Matching a target minimum optical phonon frequency within crystals of space group R3

Search among 8 crystals of space group R3 for a minimum optical phonon frequency of 42.29 cm⁻¹ within 3.00 cm⁻¹, calculating one candidate at a time with SevenNet-0+D3(BJ) in SevenNet 0.13.0.

The candidates, with mean atomic mass as already known:

| candidate | mean atomic mass (u) |
|---|---|
| KLiBi2O6 | 56 |
| Sc2I3Br3 | 89 |
| Sc2Br3Cl3 | 54 |
| Sc2Br3F3 | 48 |
| Mg2HfSiO6 | 35 |
| Zn2SiSnO6 | 37 |
| Mg2HfGeO6 | 40 |
| KLiTa2O6 | 50 |

Among crystals of space group R3, a higher mean atomic mass has mostly gone with a lower minimum optical phonon frequency in earlier results. The choice follows this. Start with KLiBi2O6. Its minimum optical phonon frequency is 124.77 cm⁻¹. The result is too high, so Sc2I3Br3 follows, its mean atomic mass higher at 89 u. Result 41.02 cm⁻¹. That meets the target. The search ends with this crystal after two runs.